**Finding the strain along [010] under uniaxial stress at which TiTa3Si8 (C222) reaches a target density**

The aim of this numerical experiment is to find the strain along [010] under uniaxial stress at which the density of TiTa3Si8 (C222) reaches 7.68 g/cm³, within 0.01 g/cm³, using LAK calculations in VASP. Within the present set of calculations, the setting can take only the values -2.4, -1.2, 0, +1.2 and +2.4 %, and values in between are not accessible.

At 0 %, the starting point of the search, the result is 7.73 g/cm³. As the current result is too high and stretching a crystal usually lowers its density, the search continues on the side this indicates, with +1.2 %. That run gives 7.71 g/cm³. A straight line through the last two runs reaches the target at about +3.0 %. The nearest available setting is +2.4 %, and there the calculation gives 7.68 g/cm³. This lies within the tolerance around the target of 7.68 g/cm³, so the search ends here after three runs.

The runs described above are listed in the table below in the order in which they were carried out.

| strain (%) | density (g/cm³) |
|---|---|
| 0 | 7.73 |
| 1.2 | 7.71 |
| 2.4 | 7.68 |